What biaxial strain in the (001) plane gives Mg2C3 (Pnnm) the band gap we want?

At which biaxial strain in the (001) plane does the band gap of Mg2C3 (Pnnm) reach 2.69 eV, give or take 0.02 eV? Calculations with HSE06 in VASP can answer that. The choice is limited to the settings that can actually be calculated, namely -2, -1, 0, +1 and +2 %.

To begin with, a run at 0 % gives 2.45 eV. It is too low so far, but one run alone cannot tell us which way to move. A second run at +2 % gives 2.22 eV.

Drawing a straight line through the last two results puts the target near -2.1 %. We take -2 %, the closest setting on offer, and get 2.69 eV. So -2 % is the answer, giving 2.69 eV against a target of 2.69 eV. It took three runs in all.